We look for the pressure at which Al2O3 (R-3c) has a density of 4.14 g/cm³, within 0.01 g/cm³. All runs use PET-MAD-S 1.6+D3(BJ) in UPET. At present, runs can be done only at 0, 2, 4 and 8 GPa.

At 0 GPa, the first run gives 4.01 g/cm³. So far the result is too low, and pressure raises the density. The search therefore moves to 4 GPa, giving 4.08 g/cm³. A linear estimate from the last two runs puts the target near 7.4 GPa. We run at 8 GPa, the closest available setting, and get 4.14 g/cm³. This is close enough to the target, and the search ends after three runs.